Which of 14 crystals that contain calcium had an exciton binding energy of 0.87 eV, within 0.05 eV? We calculated one candidate after another with G0W0+BSE in VASP 6.6.1. All structures had first been relaxed with r2SCAN. Values of refractive index at 589 nm with excitons for all candidates were already available from earlier calculations:

```
candidate           refractive index at 589 nm, with excitons
CaMgC2O6 (R-3)                                          1.676
CaF2 (fluorite)                                         1.521
Ca2MgO3 (P-3m1)                                         1.870
CaCdC2O6 (R-3)                                          1.780
CaWO4 (I4_1/a)                                          2.030
CaTiO3 (R3c)                                            2.249
Ca2TaAlO6 (Fm-3m)                                       2.022
BaCaTi2O6 (P4/mmm)                                      2.497
Ca3ZrHfO7 (I4mm)                                        1.970
BaCaHf2O6 (P4/mmm)                                      2.037
Ca2SeS (P-4m2)                                          2.119
CaMoO4 (I4_1/a)                                         1.975
Ca3HfTiO7 (I4mm)                                        2.075
BaCaZr2O6 (P4/mmm)                                      2.086
```

Among crystals that contain calcium, earlier results had shown that the exciton binding energy was mostly smaller where the refractive index at 589 nm with excitons was higher. We used this to pick candidates.

1. The first candidate was CaMoO4, with an exciton binding energy of 1.61 eV.
2. The value exceeded the target, so we moved to a higher refractive index at 589 nm with excitons and took CaTiO3 (2.249), which gave 0.69 eV.
3. The linear estimate pointed to a refractive index at 589 nm with excitons of about 2.195. Among the remaining candidates, Ca2SeS was nearest with 2.119, and it gave 0.47 eV.
4. For Ca2SeS, the value went the wrong way, which showed that the refractive index at 589 nm with excitons was not the only factor. We carried on. To bring the value up, we picked Ca2TaAlO6, with a lower refractive index at 589 nm with excitons of 2.022, and obtained 0.86 eV.

It met the target of 0.87 eV, so no further crystals were examined.